For InAs (zinc blende), we search for the thickness of a film with (110) faces that gives a band gap of 0.33 eV within 0.06 eV. The calculations use LDA in GPAW 26.7.0. The calculations start from crystal structures relaxed with PBEsol. Only the settings 4.3, 8.6, 12.9 and 17.2 Å are open to calculation.

A first calculation at 12.9 Å gives 0.46 eV.

To find the direction from a value that is too high, we add a run at 4.3 Å, which yields 1.43 eV.

The direction is wrong. At 17.2 Å, on the opposite side, the result is 0.30 eV.

This lies within the tolerance of the target, so the search ends.

For reference, the table below collects every run from the preceding paragraphs in chronological order.

```
thickness (Å),band gap (eV)
12.9,0.46
4.3,1.43
17.2,0.30
```